Basal-plane lattice thermal conductivity at 300 K of ScAlN2 (R-3m) as a function of biaxial strain in the (0001) plane

This search determines the biaxial strain in the (0001) plane that gives ScAlN2 (R-3m) a basal-plane lattice thermal conductivity at 300 K of 23 W/(m K) within 1 W/(m K). Each run is a PET-OMAD-S+D3(BJ) calculation in UPET. No runs can be made at settings other than -1.6, -0.8, 0, +0.8 and +1.6 %.

The initial run is at 0 %. It gives 29 W/(m K).

The value is too high. A single run gives no direction, so a second run follows at +1.6 %, giving 23 W/(m K). This meets the target within the tolerance. The search ends after two runs.